# Finding the strain along [100] under uniaxial stress that gives Si2Ge3SnN8 (Pm) a target band gap

This workflow looks for the strain along [100] under uniaxial stress that brings the band gap of Si2Ge3SnN8 (Pm) to 2.186 eV, with a tolerance of 0.008 eV. The calculations use PBEsol in GPAW. Calculations are possible at 0, +0.8, +1.6 and +2.4 %. Settings in between these values are not covered.

A first run is made at +2.4 %. It gives 2.045 eV. The first run used the setting at one end of the available range, and its result was too low. Only settings on one side of it remain, so the next run uses +0.8 %, which gives 2.162 eV. This is closer, but the target has not yet been reached. The next run continues in the same direction, at 0 %, and gives 2.202 eV. Since 0 % and +0.8 % are neighbours among the available settings and their results bracket 2.186 eV without either being within the tolerance, no setting satisfies the search. The best available is 0 %, at 2.202 eV. Linear interpolation gives about +0.32 % for the target.

All of the runs from the steps above are collected here in the order they were carried out.

| strain (%) | band gap (eV) |
|---|---|
| 2.4 | 2.045 |
| 0.8 | 2.162 |
| 0 | 2.202 |